Suppose we need the mean nearest-neighbour distance of HgSnTeSe (Pmm2) to be 2.8355 Å, within 0.0005 Å. Calculations with SCAN in VASP tell us which strain along [001] under uniaxial stress achieves this. Calculations are available only at the following settings: -3, -2, -1 and 0 %.

The first run, at 0 %, gives 2.8320 Å. The opening run was placed at the edge of the range of settings. Its result fell short of the target, which leaves only the settings on one side to explore. Moving to -2 % gives 2.8383 Å. Drawing a straight line through the two most recent results, the target lies at roughly -1.1 %. At the nearest setting, -1 %, the result is 2.8353 Å. This is close enough to 2.8355 Å to end the search, which took three runs in total.